We want to find the thickness of a film with (11-20) faces at which the minimum direct gap of CdS (wurtzite) comes to 1.79 eV, to within 0.02 eV, and use PBE calculations in GPAW 26.7.0 for this purpose. The crystal structures used here had been relaxed beforehand with PBEsol. Runs exist for 6.2, 8.3, 10.3 and 12.4 Å and for no other settings, so the question has to be answered on this grid.

The first run, at 6.2 Å, gives 2.06 eV. Since the first run, made at the end of the range, gave a value that was too high, every setting that could lower it lies on the same side. We take 8.3 Å next and find 1.91 eV. The direction is right, but the target has not been reached. The next run, at 12.4 Å, yields 1.70 eV. With the target between the values at 8.3 Å and 12.4 Å, the next setting is 10.3 Å, between the two, and the result is 1.79 eV. The result therefore meets the target of 1.79 eV within the tolerance, and we end the search.